Using PET-OMAD-S in UPET, we will search for the biaxial strain in the (10-10) plane at which the density of LaSb2As3 (P-6m2) comes to 6.44 g/cm³, allowing a deviation of 0.01 g/cm³. For this question, the allowed settings are -0.75, 0, +0.75 and +1.5 %. A run at any other setting is not possible.

Our first try is at -0.75 %, and it gives 6.54 g/cm³. So far the value is too high. Since stretching a crystal usually lowers its density, the next setting should lie on the side this points to, so we try 0 %. It gives 6.50 g/cm³. That moved toward the target but fell short. The next run is at +0.75 %, further along, and gives 6.47 g/cm³. A straight line through the last two runs reaches the target at about +1.50 %. The nearest available setting is +1.5 %, which gives 6.44 g/cm³. We are now within the tolerance, which ends the search after four runs.